The 11 crystals that contain calcium are searched for a minimum direct gap of 5.41 eV, within 0.20 eV, by calculating one candidate at a time with PBE in FLEUR MaX-R8.1.

Already known for all candidates is the mean atomic mass:

| candidate | mean atomic mass (u) |
|---|---|
| Ca4Bi2O (I4/mmm) | 84.9 |
| RbKCa2F6 (Fm-3m) | 31.9 |
| Ca2Sn (antifluorite) | 66.3 |
| SrCaTeS (R3m) | 71.8 |
| CaLa2SnO6 (R-3) | 53.3 |
| CaSnF6 (R-3) | 34.1 |
| CaSnO3 (cubic perovskite) | 41.4 |
| Ca2TiSnO6 (P4/mmm) | 34.3 |
| CaF2 (P4/mmm) | 26.0 |
| CaMg2Sb2 (P-3m1) | 66.4 |
| CaZrO3 (P4mm) | 35.9 |

The choice is guided by earlier results for crystals that contain calcium: where the mean atomic mass is higher, the minimum direct gap is mostly smaller.

The search starts with Ca2Sn, whose minimum direct gap comes out as 0.73 eV.

This is too low, so a crystal with a lower mean atomic mass comes next: CaF2, with 26.0 u. It gives 5.75 eV.

A linear estimate from the last two results places the target near a mean atomic mass of 28.7 u. The closest remaining candidate is RbKCa2F6, at 31.9 u, giving 6.28 eV.

Contrary to the rule of thumb, the value for RbKCa2F6 departs from the target. Other factors than mean atomic mass matter, and the search goes on. To bring the value down, CaSnO3 with a higher mean atomic mass (41.4 u) is calculated next: 2.33 eV.

A straight line through the last two points calls for a mean atomic mass of about 34.0 u. CaSnF6, whose mean atomic mass is 34.1 u, comes nearest and gives 5.41 eV.

This crystal meets the target 5.41 eV within the tolerance and ends the search after five runs.